## Choosing among crystals of space group R3 that contain germanium by their formation energies

Problem: find a crystal among 11 crystals of space group R3 that contain germanium with a formation energy of -0.4438 eV/atom, within 0.1000 eV/atom. Method: calculate the formation energy with LDA in VASP, candidate by candidate.

From earlier calculations we know the volume per atom of each candidate. These values are collected below.

```
candidate   volume per atom (Å³)
Mg2HfGeO6                 10.214
Zn4CdGeO6                 12.252
Co3RuSi3Ge                11.384
Mg2ZrGeO6                 10.253
Mg2TiGeO6                  9.716
Si5Ge2PbC4                14.445
Ir3RuSi3Ge                13.277
Si5Ge2SnC4                14.127
Ir4Si3Ge                  13.400
Mg2GeSnO6                 10.226
Sc2TiGeO6                 11.386
```

Earlier results for crystals of space group R3 that contain germanium show that those with a larger volume per atom mostly have a higher formation energy. This guides the choice.

1. The search starts with Sc2TiGeO6, which gives -3.2138 eV/atom.
2. The result is below the target. We therefore turn to a crystal with a larger volume per atom, namely Si5Ge2PbC4 (14.445 Å³), and obtain 0.3663 eV/atom.
3. The linear estimate from the last two results is a volume per atom of about 13.753 Å³. Of the crystals left, Ir4Si3Ge, at 13.400 Å³, is nearest, and it gives -0.5158 eV/atom.

The search is therefore complete after three runs, and this crystal is the answer.